Worked exercise: using PBE in CP2K, determine the biaxial strain in the (001) plane for which the density of ZrPt3Si2Ge2 (Pm) equals 10.54 g/cm³ to within 0.01 g/cm³. It should be borne in mind that the computations are limited to -2, -1, 0, +1 and +2 %.

The first run, at 0 %, gives 10.46 g/cm³. It is known that stretching a crystal usually lowers its density. With the present result too low, that points us towards -2 %, and the calculation there gives 10.61 g/cm³.

A straight line through the last two runs reaches the target at about -1.1 %. The nearest available setting is -1 %, which gives 10.54 g/cm³. This is within the tolerance, so the search stops here.